# Finding the biaxial strain in the (100) plane that gives AlGaIn2Sb4 (Pm) a target density

The aim is to find the biaxial strain in the (100) plane at which AlGaIn2Sb4 (Pm) has a density of 5.26 g/cm³ (tolerance 0.01 g/cm³). Calculations were run with PBEsol in VASP. The available settings are limited to -1.6, -0.8, 0, +0.8 and +1.6 %.

A first calculation at 0 % returns 5.34 g/cm³.

The current value is too high, and stretching a crystal usually lowers its density. The search therefore continued with +1.6 %, which produced 5.25 g/cm³. This is within the tolerance of the target, so the search ends here.